This search covers 14 crystals of four elements. The target shear modulus is 61.6 GPa, within 2.0 GPa. Candidates are calculated one after the other with SevenNet-0 in SevenNet 0.13.0.

Table: volume per atom for each candidate, from earlier calculations.

```
candidate	structure	volume per atom (Å³)
AlGa2AsP2	P3m1	21.657
Al2In2SiO8	C2/m	11.327
Rb4BrClF2	P4/m	30.641
TiTaNbC3	P-3m1	10.970
MnFe2Co2Ni7	Amm2	11.047
Sr2GaAuO4	P4/mmm	15.088
GaInSbAs	I2_12_12_1	29.782
RbKSn2O3	R-3m	23.386
TaCo5IrMo	Amm2	12.338
GaHgSn2O6	R3	12.658
GaIn4Sb2As3	Cm	30.955
Ba2ScBiO6	P4/mmm	15.541
VNiMo2Si2	Pmma	13.551
Li2NbVO6	R3	10.520
```

Among crystals of four elements, a larger volume per atom mostly goes with a lower shear modulus, according to earlier results. We use this to choose the next candidate.

AlGa2AsP2 is calculated first. The shear modulus is 31.1 GPa.

The last result is too low, so the search moves to a smaller volume per atom. VNiMo2Si2 (13.551 Å³) gives 55.8 GPa.

A linear estimate places the target near a volume per atom of 11.648 Å³. The next candidate is Al2In2SiO8 (11.327 Å³), the closest of those remaining, with a result of 61.6 GPa.

It matches 61.6 GPa within the tolerance. The search ends with this crystal.